**The number of layers at which HfSeS (P3m1) reaches the wanted minimum direct gap**

For HfSeS (P3m1), we want a minimum direct gap of 1.57 eV (within 0.01 eV) and ask which number of layers gives it. Calculations with PBE+D3(BJ) in VASP were used to find out. Only the settings 1, 2, 3 and 5 layers were possible for the runs.

The first run, at 5 layers, gives 1.52 eV. The value from the first run, at the extreme setting, was too low. With only one direction left to go, we moved on to 2 layers. This run gave 1.57 eV. This meets the target of 1.57 eV within the tolerance, which ends the search.